Sought: the biaxial strain in the (100) plane at which the volume per atom of ZnSnP2 (I-42d) reaches 21.883 Å³, within 0.020 Å³. This is answered by calculations with PET-OMAD-S+D3(BJ) in UPET. Only the settings 0, +0.8, +1.6 and +2.4 % can be used for runs.

The first run is made at 0 %. Result: 21.610 Å³. The value so far is too low. Since stretching a crystal usually gives it more volume, +0.8 % was run next. It gave 21.752 Å³. A straight line through the two latest results meets the target at about +1.54 %. The setting +1.6 % is taken as nearest and gives 21.887 Å³. This result lies within the tolerance, so no further runs are needed. Total: three runs.